### Searching crystals that contain gallium for a target minimum direct gap

Which of 10 crystals that contain gallium has a minimum direct gap of 3.681 eV, within 0.100 eV? We calculate the minimum direct gap candidate by candidate with PBEsol in the unnamed code. Earlier calculations give the formation energy for every candidate, as the following table shows.

| candidate | formation energy (eV/atom) |
|---|---|
| Y2GaInO6 (R3) | −2.6397 |
| Al3GaInP5 (R3m) | −0.4509 |
| GaInO3 (R32) | −1.7361 |
| Li2GaBO4 (C2/m) | −1.8711 |
| AlGa3In2As6 (Cm) | −0.2644 |
| Al4GaSb5 (Imm2) | −0.1164 |
| GaCuS2 (R-3m) | −0.3966 |
| AlGaO3 (R-3) | −2.5085 |
| Ga7BAs8 (Pm) | −0.2297 |
| AlGa5As5P (P3m1) | −0.3329 |

Among crystals that contain gallium, a higher formation energy has mostly gone together with a smaller minimum direct gap in earlier results, and the search makes use of this.

We start with GaInO3. The calculation gives 1.807 eV. Since the result is too low, we go to a lower formation energy: Y2GaInO6, at −2.6397 eV/atom, gives 3.623 eV. This crystal is the one the search looks for, and the search ends after two runs.